The aim is to find the strain along [0001] under uniaxial stress at which Na3Li2F5 (R-3m) has a band gap of 6.88 eV, within 0.01 eV. Each run is a PBE calculation in SIESTA 5.4.2. The structures come from an earlier relaxation with PBEsol. The search is limited to the settings 0, +1.5, +3 and +4.5 %, since runs are possible there and nowhere else.

The search starts at 0 %. The result is 6.94 eV. The first run used a setting at one end of the range, and its result was too high. Only settings on one side of it remain. The next run uses +3 % and gives 6.79 eV. By a linear estimate from the last two runs, the target lies at about +1.2 %. The next run uses the nearest setting, +1.5 %, and gives 6.88 eV. That lies within the tolerance around the target of 6.88 eV. The search stops here.

The table below lists every run described above, in the order in which it was made.

| strain (%) | band gap (eV) |
|---|---|
| 0 | 6.94 |
| 3 | 6.79 |
| 1.5 | 6.88 |